### Screening crystals of three elements for a target Young's modulus

Among 13 crystals of three elements, the workflow seeks one with a Young's modulus within 7 GPa of 112 GPa, calculating the Young's modulus with MACE-MPA-0 in MACE 0.3.16 for one candidate at a time. Each candidate's volume per atom, as obtained in earlier calculations, is given here.

\begin{tabular}{lrr}
\hline
candidate & structure & volume per atom (Å³) \\
\hline
Co2RuSi6 & P-3m1 & 13.69 \\
Si2CO6 & C2 & 10.72 \\
NiIr3Si8 & Pmmm & 15.09 \\
AlIn4N5 & R-3m & 12.06 \\
Co2Cu3Ag & Pm & 12.69 \\
Zr2RuC & P6\_3/mmc & 15.70 \\
Ti2AlGa & P4/mmm & 15.91 \\
ScInN2 & Pmm2 & 12.21 \\
HfW4C5 & P-6m2 & 10.69 \\
Al3SbP2 & P3m1 & 23.23 \\
CoCu6Pt & P-6m2 & 12.46 \\
ZrTi2Si2 & I4/mmm & 16.56 \\
InAg7O4 & C2/m & 19.02 \\
\hline
\end{tabular}

In earlier results on crystals of three elements, volumes per atom and Young's moduli mostly move in opposite directions, a larger volume per atom going with a lower Young's modulus. The search relies on this.

The first candidate is Zr2RuC, with a Young's modulus of 152 GPa. This is too high, so the next candidate has a larger volume per atom: ZrTi2Si2, with 16.56 Å³. It gives 115 GPa. This crystal is the one sought, and the search ends.